## Finding the pressure that gives MgVAsO6 (Cm) the wanted band gap

We searched for the pressure that brings the band gap of MgVAsO6 (Cm) to 3.920 eV within 0.006 eV, calculating each setting with GLLB-SC in GPAW. We took structures that had already been relaxed with r2SCAN. Calculations are available only at 0, 1.5, 3 and 4.5 GPa, so the answer is limited to these settings.

A first calculation at 3 GPa yields 3.903 eV.

As the result is too low and the direction is not yet known, a second run at 4.5 GPa followed, giving 3.626 eV.

Moving the wrong way, the result called for a run on the other side, at 1.5 GPa, which yields 3.919 eV.

That is close enough to the target, 3.920 eV, and the search stops here after three runs.